Calculations with PET-OMat-S, performed in UPET 0.3.1, are used to locate the share of Ta replaced by Hf at which TaC (rock salt) has a lattice parameter c of 4.483 Å, within 0.008 Å. Within this study, a crystal can be computed at 0, 33.3, 66.7 and 100 % only.

A first calculation at 66.7 % yields 4.582 Å. The value exceeds the target. Since one point alone gives no direction, a further run follows at 33.3 %, yielding 4.528 Å.

A straight line through the previous two results meets the target at approximately 5 %. Running at the nearest available setting, 0 %, gives 4.478 Å. That is close enough to the target of 4.483 Å, so the search stops after three runs.